The task: find, among 12 crystals of space group Fm-3m that contain oxygen, a crystal whose Debye temperature equals 353 K to within 8 K. SevenNet-0 calculations in SevenNet 0.13.0 handle one candidate at a time.

The table below lists the volume per atom for each candidate, taken from earlier calculations.

\begin{tabular}{lr}
\hline
candidate & volume per atom (Å³) \\
\hline
Sr2TiTaO6 & 12.922 \\
CaSb2O6 & 13.598 \\
Ba2LaAsO6 & 15.317 \\
Ba2TaAlO6 & 13.090 \\
Ba2TiTaO6 & 13.717 \\
CaNb2O6 & 14.144 \\
Ca2TiRuO6 & 11.948 \\
Ca6GeSnO2 & 22.004 \\
BaSrHf2O6 & 14.525 \\
Ba2LaPO6 & 14.357 \\
Ba2HfTaO6 & 14.511 \\
Ba2ZrTaO6 & 14.772 \\
\hline
\end{tabular}

Earlier results for crystals of space group Fm-3m that contain oxygen show that those with a larger volume per atom mostly have a lower Debye temperature. We use this to guide the choice. First we compute Ba2ZrTaO6 and find a Debye temperature of 430 K. That is too high, so we take a crystal with a larger volume per atom: Ba2LaAsO6, with 15.317 Å³. It gives 404 K. Too high, so we turn to a larger volume per atom and pick Ca6GeSnO2 (22.004 Å³). The result is 358 K. This meets the target 353 K, so this crystal is the one we look for. The search ends after three runs.